The question here is at which strain along [110] under uniaxial stress the transverse strain of ErZn (CsCl type) reaches 0.532 %, within 0.050 %. We answer it with PET-OMat-S calculations in UPET. The available settings are limited to -2, -1, +1 and +2 %.

Our first try is at +2 %, which gives -0.493 %. Our current value is too low, and a crystal that is stretched in one direction usually shrinks across it. The search therefore moves to -1 %, which gives 0.259 %. From a straight line through the previous two runs, the estimate is about -2.1 %. The next run is at -2 %, as near to it as we can get, giving 0.536 %. That is within the tolerance, so the search ends here.